I tried to determine the biaxial strain in the (0001) plane at which BaVSe3 (P6_3/mmc) reaches an in-plane stress of -2.743 GPa, allowing a deviation of 0.200 GPa. All runs were done with MACE-MPA-0 in MACE. My calculations are limited to the settings -3, -1.5, +1.5 and +3 %.

The first calculation was at +1.5 %, and the result was 1.097 GPa. Because more stretching needs more tensile stress, and my value was too high, I tried -3 % next and obtained -2.797 GPa. The result is within the tolerance, which ended the search after two runs.